The aim is to establish, by PBEsol calculations in VASP, the biaxial strain in the (001) plane at which the effective electron mass of HfO2 (P2_1/c) equals 1.32 mₑ to within 0.01 mₑ. Runs are limited to 0, +1.5, +3 and +4.5 %, and no intermediate settings are available.

A first calculation at 0 % yields 1.26 mₑ. Starting from an extreme setting produced a value that is too low, so every remaining candidate lies on the opposite side. Running +3 % next yields 1.39 mₑ. Drawing a straight line through the two most recent results puts the target near +1.4 %. At +1.5 %, the closest available setting, the result is 1.32 mₑ. The value falls within tolerance, which concludes the search after three runs.